Finding a target elastic constant C33 among crystals of space group R3m

Search among 12 crystals of space group R3m for an elastic constant C33 of 82 GPa, within 10 GPa. Each elastic constant C33 is calculated separately, with MACE-MPA-0 in MACE 0.3.16. We start from known values. Earlier calculations give the following mean nearest-neighbour distance for the candidates:

| candidate | mean nearest-neighbour distance (Å) |
|---|---|
| Mg2Zn2SnO5 | 2.0284 |
| KAgIBr | 3.0979 |
| ZrHfSn2O6 | 2.0886 |
| Ti2Nb2VN5 | 2.1098 |
| Hf4TiCN4 | 2.2376 |
| Zn3Cd2Te3Se2 | 2.6250 |
| HfGe2Sn | 2.6438 |
| Al2In3P5 | 2.4712 |
| PtPbTeS | 2.7377 |
| Zn4HgSe2S3 | 2.4146 |
| Al3NiAg | 2.6366 |
| Si6GeSn | 2.4167 |

The choice rests on earlier results for crystals of space group R3m. In these, the elastic constant C33 mostly falls as the mean nearest-neighbour distance rises. First candidate: Zn4HgSe2S3, giving 114 GPa. The last result is too high. So a crystal with a larger mean nearest-neighbour distance is next: Al2In3P5, with 2.4712 Å. It gives 147 GPa. With Al2In3P5 the result got worse, not better. So the mean nearest-neighbour distance is not the whole story. The search continues. Since the result is too high, the next candidate has a larger mean nearest-neighbour distance. This is HfGe2Sn, with 2.6438 Å. Its result: 67 GPa. By a linear estimate the target lies at a mean nearest-neighbour distance near 2.6114 Å. Among those left, Zn3Cd2Te3Se2 is closest (2.6250 Å). Its result: 81 GPa. This is the crystal that was sought.